**Crystals of space group P2/m that contain oxygen: screening by band gap**

The question considered here is which of 8 crystals of space group P2/m that contain oxygen has a band gap of 1.93 eV, within 0.09 eV. The band gap is calculated for one candidate at a time with WC in FLEUR. The crystal structures had previously been relaxed with r2SCAN, and these calculations were made on the relaxed structures. The mean atomic mass is already known for each candidate and is listed below:

| candidate | mean atomic mass (u) |
|---|---|
| Ru3WO8 | 51 |
| Mg6ZnCdO8 | 28 |
| Cu2PdPtO4 | 62 |
| Hf3TiO8 | 59 |
| Ir3WO8 | 74 |
| Nb2O5 | 38 |
| ZrTi3O8 | 30 |
| PtSnO4 | 63 |

The choice follows a trend seen in earlier results for crystals of space group P2/m that contain oxygen, in which a higher mean atomic mass mostly goes with a smaller band gap.

Cu2PdPtO4 is calculated first and gives 0.00 eV. This is too low, so a crystal with a lower mean atomic mass is taken next: ZrTi3O8, whose mean atomic mass is 30 u. It gives 1.96 eV. This crystal therefore meets the requirement, and the search ends.